For NiBi (NiAs type), I searched for the share of Bi replaced by Sb that gives a lattice parameter a of 4.068 Å within 0.009 Å, using PBEsol in VASP 6.6.1. There are no runs outside 0, 16.7, 50, 83.3 and 100 %, so intermediate settings cannot be checked.

The initial calculation at 100 % gives 3.915 Å. Result of the first run is too low, and it was taken at the outermost setting. The search therefore continues on the only side left, with 50 %, giving 3.998 Å.

A straight-line estimate through the last two runs gives about 8 %. Running the nearest setting, 0 %, yields 4.102 Å. From a linear estimate the target lies at about 16 %, so next is 16.7 %, the closest available. It gives 4.069 Å. That is close enough to 4.068 Å to be within the tolerance, so no further runs are needed.